### Finding which of the crystals of three elements reach a wanted static permittivity

A static permittivity of 18.19, within 0.70, is the target. The 11 candidates are crystals of three elements, and each is calculated individually with PBE in Quantum ESPRESSO. For each candidate, the minimum direct gap is available from earlier calculations. The table that follows gives these values.

| candidate | structure | minimum direct gap (eV) |
|---|---|---|
| MgZrF6 | Fm-3m | 6.793 |
| Cs2PbF6 | Fm-3m | 3.811 |
| Hf2GeO6 | C222 | 4.503 |
| Al3InP4 | Amm2 | 1.521 |
| YHSe | P-6m2 | 1.916 |
| Sr2NF | R-3m | 1.597 |
| CsMgF3 | cubic perovskite | 6.712 |
| NaBiF4 | R-3m | 4.473 |
| PbSb2O6 | P-31m | 2.341 |
| KNO3 | R3m | 3.003 |
| TaCu3Se4 | P-43m | 2.032 |

Earlier results for crystals of three elements show that those with a larger minimum direct gap mostly have a lower static permittivity. This guides the choice of candidates.

1. Beginning with Sr2NF, the calculated static permittivity is 26.48.
2. The result is above the target. The next candidate, Cs2PbF6, has a larger minimum direct gap of 3.811 eV and gives 9.33.
3. A straight line through the last two points indicates a minimum direct gap of about 2.667 eV, and PbSb2O6, whose minimum direct gap of 2.341 eV is the nearest among the rest, returns 18.23.

This crystal is therefore the one that was sought.